Searching among crystals of three elements for a given mean nearest-neighbour distance

Which of 10 crystals of three elements reaches a mean nearest-neighbour distance of 1.7114 Å, within 0.0500 Å? To answer this, the mean nearest-neighbour distance is calculated with PBE in GPAW, one candidate after another. Already known for each candidate is the mean atomic mass, which the following table lists.

```
candidate,structure,mean atomic mass (u)
NiWSi,Amm2,90.2
Na6GeTe,P-6m2,42.3
Al4AsP3,P-43m,34.5
VMoO5,I4mm,32.4
CsAgF2,R-3m,69.7
ZrSiO4,P6_3mc,30.6
CaPbO2,Pmma,69.8
AlGaPt,half-Heusler,97.3
ScAuGe,half-Heusler,104.9
Pb3TeSe2,C2/c,151.2
```

Among crystals of three elements, a higher mean atomic mass has mostly gone together with a larger mean nearest-neighbour distance in earlier results, which provides a guide for the search.

For the first candidate, CsAgF2, the result is 2.6763 Å.

With the value too high, the next choice is ZrSiO4, which has a lower mean atomic mass of 30.6 u and gives 1.6944 Å.

The search therefore ends with this crystal, which matches the target of 1.7114 Å after two runs.